**Selection of a crystal with a chosen minimum direct gap from crystals of space group I-4m2**

This search runs through 13 crystals of space group I-4m2 to find a minimum direct gap of 2.061 eV, allowing 0.090 eV. Calculations with PBEsol in SIESTA are done for one crystal at a time.

The volume per atom of each candidate is known from earlier calculations and is listed below.

| candidate | volume per atom (Å³) |
|---|---|
| Si2Ge | 21.28 |
| NaLiZnS2 | 18.43 |
| B3PN2 | 7.67 |
| AlGa2Sb3 | 29.27 |
| Zn5SeS4 | 20.22 |
| AlGa2As3 | 23.14 |
| Cd5SeS4 | 25.58 |
| HfTiO4 | 12.61 |
| GaB2P3 | 14.32 |
| In5As2P3 | 26.98 |
| AlGa2P3 | 20.53 |
| ZrSnO4 | 14.43 |
| YScIn2N4 | 12.91 |

Previous results for crystals of space group I-4m2 relate the two properties. Those with a larger volume per atom mostly have a smaller minimum direct gap, and this directs the choice.

Cd5SeS4 is calculated first and gives a minimum direct gap of 1.004 eV.

The value lies below the target. Next comes NaLiZnS2, which has a smaller volume per atom, namely 18.43 Å³, and gives 2.087 eV.

This crystal fulfils the condition. The search ends after two runs.